**Searching among crystals that contain aluminium for a given minimum direct gap**

Among 12 crystals that contain aluminium, the search is for a crystal with a minimum direct gap of 3.863 eV, within 0.200 eV, and the candidates are taken one by one and calculated with mBJ using VASP. The geometries were not relaxed anew here, but taken from an earlier relaxation with PBEsol.

The table below lists the candidates together with their mean atomic mass, which is already known.

```
candidate          mean atomic mass (u)
Al2Ga2InN5 (R3m)                   37.8
GaAlN2 (Pmn2_1)                    31.2
ScAl2BiO6 (I-42m)                  40.4
ScAlGaInO6 (R3)                    35.2
Al3InO6 (R3)                       29.2
AlGa4As5 (I-4)                     68.0
AlIn3Sb4 (P3m1)                   107.3
Al5Ga2As7 (C2)                     57.1
ScAlSi2O7 (C2)                     21.8
InAlN2 (P-4m2)                     42.5
LuScAl2O6 (I-42m)                  37.0
ScAlN2 (P3m1)                      25.0
```

Among crystals that contain aluminium, a higher mean atomic mass has mostly gone together with a smaller minimum direct gap in earlier results, which provides a guide for the search.

The first candidate is ScAlSi2O7, and its minimum direct gap is calculated to be 6.122 eV.

The result is too high, so a candidate with a higher mean atomic mass is needed, and Al5Ga2As7, at 57.1 u, gives 2.407 eV.

Drawing a straight line through the two most recent results places the target near a mean atomic mass of 43.3 u, so InAlN2, the closest of those left at 42.5 u, is calculated next and yields 2.113 eV.

The result for InAlN2 moved away from the target, contrary to the rule of thumb, which shows that the mean atomic mass is not all that counts. The search nevertheless continues. Because the value is below the target, ScAlN2 is tried next, since its mean atomic mass of 25.0 u is lower. It returns 3.897 eV.

This is accordingly the crystal that the search set out to find.